The question was at which pressure the maximum zone-centre phonon frequency without LO shift of Sc3InN4 (C2/m) reaches 613 cm⁻¹, within 1 cm⁻¹. I answered it with PBE calculations in VASP. For the setting itself, the options are limited to 0, 1.5, 3, 4.5 and 6 GPa.

Starting at 0 GPa, the calculation gave 596 cm⁻¹. Because the starting run was at the edge of the settings and fell short, the candidates narrowed to one side. Running 1.5 GPa gave 602 cm⁻¹.

The last two runs, joined by a straight line, point to roughly 4.2 GPa. I used 4.5 GPa, the closest available, and it gave 613 cm⁻¹. This lands close enough to the target of 613 cm⁻¹, and the search ended after three runs.